## Which strain along [001] under uniaxial stress gives SrZrO3 (I4/mcm) the wanted uniaxial stress

BLYP calculations in SIESTA 5.4.2 are used to find the strain along [001] under uniaxial stress that gives SrZrO3 (I4/mcm) a uniaxial stress of 1.902 GPa. A result within 0.400 GPa counts as a match. The settings that can be computed are -1.6, -0.8, +0.8 and +1.6 %.

The first run, at +1.6 %, gives 3.905 GPa. The last result was too high. The choice of the next setting follows from the fact that more stretching needs more tensile stress. That setting is +0.8 %. It yields 2.052 GPa. The result meets the target within the tolerance. No further runs are needed.